Here 9 crystals of three elements are searched for a density of 7.40 g/cm³, within 0.10 g/cm³. SevenNet-l3i5 runs in SevenNet 0.13.0 take them one after another.

Candidates with their known mean atomic mass:

```
candidate  structure  mean atomic mass (u)
Fe2RuSn        F-43m                 82.87
KCuF2         P4/mmm                 35.16
CdPbO3           R32                 73.52
Sn3PbS4        Pm-3m                 86.45
LuNbO4         P-4m2                 55.31
CuPO2           P4mm                 31.63
LaTaO4        P2_1/c                 63.98
Sn2CO           R-3m                 66.36
Fe2NiSn        F-43m                 72.27
```

Among crystals of three elements, those with a higher mean atomic mass mostly have a higher density, according to earlier results. The choice follows that.

1. To begin, CdPbO3 was calculated. It gives 8.35 g/cm³.
2. Above target, so Sn2CO is chosen for its lower mean atomic mass of 66.36 u. It yields 7.34 g/cm³.

This is the crystal that was looked for.